This search aims to find which of 9 crystals of two elements reaches a band gap of 4.9 eV, to within 0.2 eV. The calculations use HSE06 in the unnamed code, one crystal after another. The geometry of each crystal came from an earlier relaxation with PBEsol, a method other than the one used for the values here.

The table below lists the mean atomic mass of each candidate, which is already known.

| candidate | structure | mean atomic mass (u) |
|---|---|---|
| Ag2O | Pn-3m | 77.25 |
| Al2O3 | R3m | 20.39 |
| MnN | I4/mmm | 34.47 |
| AlSe | I4/mmm | 52.98 |
| Al3Ag5 | Cmmm | 77.54 |
| CdS | rock salt | 72.23 |
| TiO2 | Pnma | 26.62 |
| TiO2 | P6_222 | 26.62 |
| TiO2 | P2_1/c | 26.62 |

Earlier results for crystals of two elements offer a useful guide: among them, a higher mean atomic mass mostly goes with a smaller band gap. That pattern shapes the choice of which candidate to try.

For CdS, the first crystal tried, the result is 1.2 eV. The result falls short, which calls for a crystal with a lower mean atomic mass. The choice falls on MnN, at 34.47 u, and the calculation gives 0.0 eV. The result for MnN moved away from the target, against the rule of thumb, so the mean atomic mass is evidently not all that counts. The search goes on. Since the value is below the target, the search moves to a crystal with a lower mean atomic mass, namely Al2O3 (20.39 u), which gives 5.9 eV. Since the value is above the target, the search moves to a crystal with a higher mean atomic mass, namely TiO2 (Pnma) (26.62 u), which gives 4.8 eV. This result is close enough to the target of 4.9 eV, which makes this crystal the one sought.